**Selecting from films with (10-10) faces that contain oxygen by work function**

One candidate at a time, calculations with PBEsol in the unnamed code determine the work function until one of 9 films with (10-10) faces that contain oxygen gives 5.9 eV within 0.1 eV.

Each candidate already has a calculated mean nearest-neighbour distance from earlier work, listed here:

```
candidate          crystal structure                     film  mean nearest-neighbour distance (Å)
Ti6NO(10-10)                   P-31c                    8.9 Å                                 2.03
CdCoO2(10-10)                   R-3m                    5.3 Å                                 1.99
MgCdO2(10-10)                   R-3m                    4.5 Å                                 2.00
GaCuO2(10-10)                   R-3m                    6.0 Å                                 1.83
Mg3NiO4(10-10)                     –  12 Å, Ni at the surface                                 1.95
CrAg2O2(10-10)                     –  10 Å, Ag at the surface                                 2.04
Cr2CuAg3O4(10-10)                  –  10 Å, Cu at the surface                                 2.01
ZrO(10-10)                     P-62m                   16.7 Å                                 2.17
Hf2CO(10-10)                    R-3m                    3.7 Å                                 2.09
```

For films with (10-10) faces that contain oxygen, earlier results link a larger mean nearest-neighbour distance to a smaller work function in most cases. The choice of the next candidate follows this trend.

1. The first result, for MgCdO2(10-10), is 4.7 eV.
2. The result falls short of the target. The search moves to a smaller mean nearest-neighbour distance and takes GaCuO2(10-10) (1.83 Å), which gives 5.9 eV.

The search ends here, after two runs, with this crystal as the answer.